## Target mean nearest-neighbour distance of WMoS4 (single layer) and the corresponding biaxial strain in its plane

Calculations with Stillinger-Weber in LAMMPS were used to find the biaxial strain in its plane at which WMoS4 (single layer) attains a mean nearest-neighbour distance of 2.3774 Å, within 0.0010 Å. Only the values -1, -0.5, 0, +0.5 and +1 % can be sampled in the calculations.

A first run was made at 0 % and gave 2.3839 Å. The result up to this point was too high. This, together with the fact that stretching a crystal usually moves its atoms apart, led to −0.5 % being calculated next, and 2.3778 Å was obtained. As this falls within the tolerance, no further settings were examined.